Crystals that contain iodine: selection by density

Question: which of 12 crystals that contain iodine has a density of 6.037 g/cm³, within 0.100 g/cm³? The density is calculated with PBE in the unnamed plane-wave code, one candidate at a time.

Known beforehand is the mean atomic mass of every candidate:

```json
[
  {"candidate": "HfBi2I6 (Fm-3m)", "mean atomic mass (u)": 151},
  {"candidate": "NaI (rock salt)", "mean atomic mass (u)": 75},
  {"candidate": "MnI (CsCl type)", "mean atomic mass (u)": 91},
  {"candidate": "CaI (WC type)", "mean atomic mass (u)": 83},
  {"candidate": "Be2AlI (P6/mmm)", "mean atomic mass (u)": 43},
  {"candidate": "MgI (zinc blende)", "mean atomic mass (u)": 76},
  {"candidate": "BI (P6/mmm)", "mean atomic mass (u)": 69},
  {"candidate": "CuI2 (fluorite)", "mean atomic mass (u)": 106},
  {"candidate": "VI (CsCl type)", "mean atomic mass (u)": 89},
  {"candidate": "Pt3I2 (P-3m1)", "mean atomic mass (u)": 168},
  {"candidate": "NaI (wurtzite)", "mean atomic mass (u)": 75},
  {"candidate": "B2SbI3 (P-6m2)", "mean atomic mass (u)": 87}
]
```

The choice uses a trend from earlier results for crystals that contain iodine: where the mean atomic mass is higher, the density is mostly higher.

The search starts with MnI, which gives 6.238 g/cm³. Since the value is too high, the next candidate has a lower mean atomic mass: VI, with 89 u. Result: 6.104 g/cm³. With this result the target 6.037 g/cm³ is met, and this crystal is the answer.